Screening formation energies of crystals of space group I-42d

Goal: find, among 8 crystals of space group I-42d, a crystal whose formation energy is -0.7136 eV/atom within 0.0200 eV/atom. Calculations use LAK in VASP 6.6.1, one candidate at a time. Known mean atomic mass for all candidates:

```json
[
  {"candidate": "AlAuTe2", "mean atomic mass (u)": 119.79},
  {"candidate": "LiBS2", "mean atomic mass (u)": 20.47},
  {"candidate": "MgGeP2", "mean atomic mass (u)": 39.72},
  {"candidate": "GaAuTe2", "mean atomic mass (u)": 130.47},
  {"candidate": "CdSiAs2", "mean atomic mass (u)": 72.58},
  {"candidate": "MgGeN2", "mean atomic mass (u)": 31.24},
  {"candidate": "SiGe2Sn", "mean atomic mass (u)": 73.01},
  {"candidate": "InAuTe2", "mean atomic mass (u)": 141.75}
]
```

For crystals of space group I-42d, past results show a higher mean atomic mass usually together with a higher formation energy. Candidates are picked accordingly.

First candidate: SiGe2Sn, with a formation energy of 0.0651 eV/atom. Too high. Next is LiBS2, which has a lower mean atomic mass (20.47 u), giving -0.9688 eV/atom. The linear estimate from the last two results is a mean atomic mass of about 33.44 u. Of the crystals left, MgGeN2, at 31.24 u, is nearest, and it gives -0.7072 eV/atom. Close enough to -0.7136 eV/atom. This crystal is the one, found after three runs.